### The biaxial strain in the (100) plane required for a target Fermi velocity in Ni3Pd (Cmmm)

We sought the biaxial strain in the (100) plane at which the Fermi velocity of Ni3Pd (Cmmm) reaches 2.526 ×10⁵ m/s within 0.004 ×10⁵ m/s, using PBEsol calculations in the unnamed code. Calculations are available only at the following settings: -3.6, -2.4, -1.2 and 0 %.

The search started at 0 % with a result of 2.445 ×10⁵ m/s. The first run used the extreme setting and returned a value that was too low. This left settings on a single side of it, of which -1.2 % was tried next. The result was 2.466 ×10⁵ m/s. From a linear estimate based on the last two runs, the target should be reached near -4.6 %. The run at -3.6 %, the nearest available setting, gives 2.527 ×10⁵ m/s. With the target of 2.526 ×10⁵ m/s reproduced within the tolerance, the search is complete.